**Finding the biaxial strain in the (100) plane that gives TiSi2GeO8 (Immm) a wanted band gap**

The aim is to find the biaxial strain in the (100) plane at which TiSi2GeO8 (Immm) has a band gap of 1.581 eV, to within 0.006 eV. Runs are made with PBEsol in Quantum ESPRESSO. The available settings are -2, -1, 0, +1 and +2 %. Runs at other values are not possible.

Starting at 0 %, the value comes out as 1.619 eV.

The value is above the target. With a single point the direction is not yet known, so we try -1 % next and get 1.592 eV.

The last step went the right way but not far enough, so the next run is at -2 %, further on. It gives 1.578 eV.

With this, the target 1.581 eV is met within the tolerance. The search is complete.

Between the runs, an interpolation puts the exact value of 1.581 eV at about -1.79 %.